The search described below seeks the biaxial strain in the (001) plane at which Y2Re4SiGeC2 (Amm2) has a volume per atom of 15.592 Å³, within 0.030 Å³, with every run done with MACE-MPA-0 in MACE. Runs are available at -3.6, -2.4, -1.2 and 0 % and at no other settings, which means the setting in question can only be one of these.

The search begins at 0 %, where the result is 15.956 Å³. It is known that stretching a crystal usually gives it more volume. With the current value too high, this pointed the search toward -2.4 %, and the run there gave 15.595 Å³. The run at -2.4 %, with 15.595 Å³, meets the target of 15.592 Å³, and the search ends after two runs.